**Selection of a crystal with a target effective electron mass from sheets that contain lead**

An effective electron mass of 2.187 mₑ, within 0.020 mₑ, is the target of this search among 10 sheets that contain lead. For each candidate, the effective electron mass is obtained from a separate rev-vdW-DF2 calculation in VASP 6.6.1.

For each candidate, the band gap obtained in earlier calculations is shown below.

```
candidate,form,band gap (eV)
PbC2O4,single layer,3.01
PbBr2,single layer,2.78
PbI2,2 layers,2.34
SnPbTe2,2 layers,0.58
MgPbO2,4 layers,1.82
PbO,2 layers,2.04
Pb2TeSe,single layer,0.89
CdPb3O4,2 layers,1.32
PbBi2Se4,single layer,0.92
SnPbO2,single layer,2.42
```

For sheets that contain lead, it is known from earlier results that a larger band gap is mostly accompanied by a larger effective electron mass. This trend is used to select the next candidate.

For CdPb3O4, the first candidate, the calculated effective electron mass is 0.478 mₑ.

This result is below the target, so a crystal with a larger band gap is taken next: PbC2O4, whose band gap is 3.01 eV. It gives 2.188 mₑ.

The search ends here, since this crystal reaches the target of 2.187 mₑ within the tolerance after two runs.